## The density of crystals of the CsCl type and how to select by it

Which of 10 crystals of the CsCl type has a density of 2.82 g/cm³, to within 0.50 g/cm³? We calculate the density for one candidate at a time, using PBE in the unnamed code. The table below gives the mean atomic mass of each candidate, which is known in advance.

| candidate | mean atomic mass (u) |
|---|---|
| RbNa | 54.23 |
| ZnO | 40.69 |
| CdH | 56.71 |
| CO | 14.00 |
| SrOs | 138.93 |
| RbCd | 98.94 |
| RhOs | 146.57 |
| CdOs | 151.32 |
| ZnRe | 125.80 |
| CdI | 119.66 |

The search is guided by a trend seen in earlier results for crystals of the CsCl type. In these, the ones with a higher mean atomic mass mostly have a higher density as well.

First we calculate ZnRe and obtain a density of 14.85 g/cm³. We are above the target and therefore move to a lower mean atomic mass. For CO, at 14.00 u, we find 2.99 g/cm³. This is the crystal we were looking for, and it took two runs to find it.